The aim is a transverse strain of -0.53 % for Ti4AlN3 (P6_3/mmc), within 0.05 %, by changing the strain along [11-20] under uniaxial stress. Each setting was calculated with PET-MAD-S 1.6, using UPET. One thing to be aware of is that the setting cannot be varied freely. Runs are possible at -2.4, -1.2, +1.2 and +2.4 % and at no other values.

At +1.2 %, the starting point, the result is -0.26 %. The current result is too high, and a crystal that is stretched in one direction usually shrinks across it. Putting those two together, the next setting to try was +2.4 %. It gave -0.51 %. Since this is within the tolerance, the search is finished, with two runs in total.